This entry searches 12 crystals of the Cu3Au type for a linear thermal expansion coefficient at 300 K of 7.66 ×10⁻⁶/K, allowing a deviation of 0.50 ×10⁻⁶/K. Each candidate is calculated separately with PBEsol in VASP. Listed below is the bulk modulus of each candidate, as found in earlier calculations.

```
candidate  bulk modulus (GPa)
RhIr3                  368.63
Ni3Pb                  168.65
ZrPt3                  251.45
Pd3Sn                  179.58
ScAl3                   91.60
Pd3Pb                  159.78
Ti3Al                  120.24
Pt3Pb                  205.45
LuTl3                   56.43
AgRh3                  236.29
MgPd3                  152.49
SrCa3                   16.09
```

Earlier results for crystals of the Cu3Au type show that those with a higher bulk modulus mostly have a smaller linear thermal expansion coefficient at 300 K. This guides the choice of candidates.

Starting with Ni3Pb, one obtains a linear thermal expansion coefficient at 300 K of 13.81 ×10⁻⁶/K. Being too high, this result points to a crystal with a higher bulk modulus. The choice falls on ZrPt3 (251.45 GPa), which yields 7.92 ×10⁻⁶/K. This crystal therefore meets the requirement, and the search ends.